Finding the biaxial strain in the (111) plane for a target density in Si3N4 (I-43d)

At which biaxial strain in the (111) plane does the density of Si3N4 (I-43d) come to 3.44 g/cm³? The answer is found by calculations with PBE in VASP. A deviation of up to 0.01 g/cm³ is accepted. The available settings are limited to -1.5, -1, -0.5 and 0 %.

The first run is at 0 %. It gives 3.41 g/cm³. The value so far is too low. Since stretching a crystal usually lowers its density, the next setting is taken from the side this points to. That setting is −1 %. It gives 3.47 g/cm³. A linear estimate from the last two runs puts the target near −0.50 %. The closest setting that can be used is −0.5 %. It gives 3.44 g/cm³. The result matches the target of 3.44 g/cm³ within the tolerance. No further runs are needed.